**Which biaxial strain in the (111) plane brings the maximum zone-centre phonon frequency without LO shift of SrTiO3 (cubic perovskite) to a set value**

For SrTiO3 (cubic perovskite), the maximum zone-centre phonon frequency without LO shift is to be brought to 610 cm⁻¹, within 4 cm⁻¹, by choosing the biaxial strain in the (111) plane. Calculations with PBEsol in VASP at different settings settle the question. Here the available settings are -3, -2, -1 and 0 %, and results exist for no others.

Starting at 0 %, the result is 533 cm⁻¹. We started at one end of the available settings, and the value there is too low. Only the settings on the opposite side can help, so the next run uses -2 % and yields 584 cm⁻¹. Taking the last two runs as points on a straight line puts the target at roughly -3.0 %. Running at -3 %, as near to that as the settings allow, gives 609 cm⁻¹. The result agrees with 610 cm⁻¹ to within the tolerance, and no further runs are needed.

The following table gathers the runs from the steps above, kept in the sequence in which they were made.

```
strain (%)  max. phonon at Γ, no LO shift (cm⁻¹)
0                                            533
-2                                           584
-3                                           609
```